**Which of the films with (11-20) faces has the wanted surface energy**

Which of 11 films with (11-20) faces reaches a surface energy of 3.08 J/m², within 0.10 J/m²? PET-MAD-S 1.6 calculations in UPET test one candidate at a time. Earlier calculations give the mean nearest-neighbour distance of each candidate:

| candidate | crystal structure | film | mean nearest-neighbour distance (Å) |
|---|---|---|---|
| MoP(11-20) | WC type | 6.4 Å | 2.40 |
| AlGa2In2Sb5(11-20) | R3m | 4.5 Å | 2.67 |
| ZrBeB(11-20) | P-6m2 | 8.5 Å | 2.10 |
| Zn5Te4Se(11-20) | R3m | 4.2 Å | 2.52 |
| Sc2TaNbN4(11-20) | P-6m2 | 4.6 Å | 2.04 |
| TiRh(11-20) | WC type | 5.7 Å | 2.55 |
| Na2Li2TeSe(11-20) | R3m | 7.1 Å | 2.72 |
| ZnGeO3(11-20) | R-3 | 7.5 Å | 1.87 |
| Pb2TeS(11-20) | R-3m | 8.7 Å | 2.82 |
| AlInSbN(11-20) | R3m | 5.8 Å | 2.10 |
| CdAg(11-20) | WC type | 7.5 Å | 2.85 |

Earlier results for films with (11-20) faces show that a larger mean nearest-neighbour distance mostly goes with a lower surface energy, which guides the choice.

Starting with MoP(11-20), the calculated surface energy is 2.50 J/m². Since the result falls short of the target, the next candidate is chosen with a smaller mean nearest-neighbour distance. This is ZrBeB(11-20), with a mean nearest-neighbour distance of 2.10 Å, and its calculation yields 2.95 J/m². A straight line through the two latest results reaches the target at a mean nearest-neighbour distance of about 2.01 Å. Next is Sc2TaNbN4(11-20), the closest left at 2.04 Å, giving 3.09 J/m². This crystal fits the target, so the search stops here.